## Finding the share of Si replaced by Ga at which Si2GeC (Cm) reaches a target lattice parameter c

At which share of Si replaced by Ga the lattice parameter c of Si2GeC (Cm) comes to 8.705 Å, within 0.030 Å, is settled here by calculations with PET-MAD-S 1.6 in UPET 0.3.1. Within this work, runs are possible at 0, 5.56, 8.33 and 16.67 % and at no other settings.

A first run is made at 0 % and gives 8.513 Å. Because the opening run already used the outermost setting and came out too low, the search could move in one direction only. The next run used 8.33 %, with the result 8.630 Å. The last two runs, joined by a straight line, place the target at about 13.7 %. At 16.67 %, the nearest setting to that, the result is 8.782 Å. Neither of the adjacent settings 8.33 % and 16.67 % meets the tolerance, although the target of 8.705 Å lies between their results. The closest result belongs to 8.33 %, with 8.630 Å. A linear estimate between the two puts the crossing at roughly 12.4 %.